### Search over strain along [001] under uniaxial stress for a target transverse strain in FeNi6Pt (P4/mmm)

At which strain along [001] under uniaxial stress does the transverse strain of FeNi6Pt (P4/mmm) come to 0.613 %, within 0.060 %? Calculations with EAM in LAMMPS give the answer. Calculations are available only at the following settings: -1.5, -0.75, +0.75 and +1.5 %.

The first run, at +0.75 %, gives -0.293 %. The value so far is too low. Since a crystal that is stretched in one direction usually shrinks across it, the next run moves to -0.75 %, which gives 0.317 %. The last two runs, joined by a straight line, point to about -1.48 %. The nearest available setting is -1.5 %. It gives 0.634 %. With this result the target of 0.613 % is met, and the search ends.